Here the task is to pick, out of 11 crystals that contain lanthanum, one whose effective hole mass is 0.97 mₑ, within 0.05 mₑ. Each candidate is run separately with PBEsol in VASP 6.6.1.

From earlier calculations, the minimum direct gap of each candidate is already known:

```
candidate           minimum direct gap (eV)
CsLaMoO5 (P4/nmm)                       3.2
LaLuMgSe4 (I4mm)                        1.5
LaLuO3 (P-6m2)                          2.0
La2AlGaO6 (I4/m)                        3.6
NaLaHf2O6 (I-42m)                       4.1
LaTaSn2O6 (C2/m)                        1.9
LaSc2S4I (P4/mmm)                       0.7
LiLaNb2O7 (I-4m2)                       1.8
La2MgSiO6 (R-3)                         4.2
RbLaHf2S6 (P4/mmm)                      0.7
LaAl2SbO6 (R32)                         1.9
```

For crystals that contain lanthanum, earlier results suggest that a larger minimum direct gap usually comes with a larger effective hole mass, so the choice follows that trend.

Starting with LaLuO3, the result is 1.74 mₑ.

To bring the value down, RbLaHf2S6 is next, as its minimum direct gap is smaller (0.7 eV). The result is 0.67 mₑ.

The last two results, joined by a straight line, reach the target at a minimum direct gap of about 1.1 eV. So next is LaLuMgSe4, with 1.5 eV, giving 0.58 mₑ.

That moved away from the target for LaLuMgSe4, so the rule based on minimum direct gap clearly has limits. With the last result too low, LaTaSn2O6 follows (minimum direct gap 1.9 eV, which is larger), and it gives 0.97 mₑ.

With that, the search is over, since this crystal meets the target within tolerance.